This section shows how the biaxial strain in the (001) plane needed for a strain normal to the plane of -1.025 % in Ba2HfTiO6 (Pmm2) can be found by calculation. We accept a deviation of 0.100 % and use PBEsol in the unnamed plane-wave code. Only the settings -2, -1, +1 and +2 % are available for the calculations.

We begin at +2 % and obtain -1.281 %.
The value so far is too low. We know that a crystal that is stretched in a plane usually gets thinner across it, so the next setting to try is +1 %. It gives -0.673 %.
At this stage we have tried the neighbouring settings +1 % and +2 %. The target of -1.025 % lies between their results, but neither falls within the tolerance, so the search stops here. The nearest result belongs to +2 % and equals -1.281 %. A linear estimate places the target at roughly +1.6 %.